### Searching crystals that contain copper for a wanted minimum optical phonon frequency

Question: which of 12 crystals that contain copper reaches a minimum optical phonon frequency of 81.1 cm⁻¹, to within 3.0 cm⁻¹? Candidates are run one after another with PET-OMAD-S in UPET.

The table below lists the volume per atom of each candidate, as found in earlier calculations.

```
candidate             volume per atom (Å³)
CuGe4Te2Se3 (R3m)                     21.8
Cu6SnSb (Pmm2)                        14.0
ZnCu2PbS4 (Pmn2_1)                    20.1
Ga2InCuO4 (P-6m2)                     11.8
Cs2CuAsBr6 (P4/mmm)                   29.7
Ti3Ta3Cu2Ru4 (P-3m1)                  14.7
Al2CuPt (P2/m)                        14.0
CuSbS2 (R-3m)                         18.0
Ti2ZnCuSi4 (P-4m2)                    13.6
CuAu2Sn3 (Cmc2_1)                     21.1
Al2NiCu (R3m)                         13.0
Ba2CuBrO2 (R-3m)                      25.5
```

Among crystals that contain copper, a larger volume per atom has mostly gone with a lower minimum optical phonon frequency in earlier results, and the search uses that as a guide. We start with ZnCu2PbS4, which gives 44.8 cm⁻¹. Too low. We move to a smaller volume per atom and try Ti2ZnCuSi4 (13.6 Å³), which gives 133.8 cm⁻¹. A linear estimate from the last two results points to a volume per atom of about 17.4 Å³. The closest remaining candidate is CuSbS2, at 18.0 Å³, and it gives 51.4 cm⁻¹. The last two results, joined by a straight line, point to a volume per atom near 16.4 Å³. Of the remaining crystals, Ti3Ta3Cu2Ru4 fits best (14.7 Å³). Its result is 46.1 cm⁻¹. With Ti3Ta3Cu2Ru4, the result moved away from the target instead of toward it. The volume per atom isn't all that counts, so we go on with the search. Since that is too low, we pick Cu6SnSb, whose volume per atom is smaller at 14.0 Å³. Its result is 80.2 cm⁻¹. This is the crystal the search was after, found after five runs.